### Searching crystals that contain scandium for the desired band gap

The aim here is to find which of 9 crystals that contain scandium has a band gap of 0.98 eV within 0.10 eV, calculating the band gap with revPBE in SIESTA for one candidate at a time.

Previous calculations supply the mean nearest-neighbour distance for all candidates, listed in the table that follows.

| candidate | structure | mean nearest-neighbour distance (Å) |
|---|---|---|
| La2YScO6 | Amm2 | 2.22 |
| ScGa3O6 | R3 | 1.99 |
| ScNbO4 | P-4m2 | 2.02 |
| ScAlCu2O4 | P-3m1 | 1.93 |
| YScInN3 | I4mm | 2.29 |
| ScInN2 | P-4m2 | 2.15 |
| ScGeSbTe4 | Cmme | 3.02 |
| LuScTa2O8 | P2 | 1.98 |
| ScTaO4 | Cmc2_1 | 1.97 |

Since earlier results for crystals that contain scandium mostly pair a larger mean nearest-neighbour distance with a smaller band gap, candidates were chosen with this in mind.

1. For ScTaO4, the first candidate, the calculated band gap is 3.44 eV.
2. Since the result lies above the target, the next candidate has a larger mean nearest-neighbour distance. It is YScInN3, at 2.29 Å, and it gives 0.71 eV.
3. A linear estimate based on the last two results suggests a mean nearest-neighbour distance of about 2.26 Å. The nearest remaining candidate is La2YScO6, at 2.22 Å, with a result of 3.40 eV.

Taken together, the results so far and the rule guiding the search place the sought crystal at a mean nearest-neighbour distance between 2.22 Å and 2.29 Å. None of the untried candidates falls in that interval, so the search ends here without a match. The nearest result was that of YScInN3, at 0.71 eV.